At which biaxial strain in the (100) plane does the volume per atom of Ba2TaBiO6 (Pmm2) come to 18.6 Å³? We accept results within 0.1 Å³. The calculations use PET-OMAD-S in UPET. Only the following settings are possible for the runs: 0, +1.5, +3 and +4.5 %.

We begin with a run at +3 %. It gives 18.2 Å³.

It is known that stretching a crystal usually gives it more volume. The current value is too low, so the next setting was +4.5 %. This run gave 18.6 Å³.

This is within the tolerance, and the search is finished.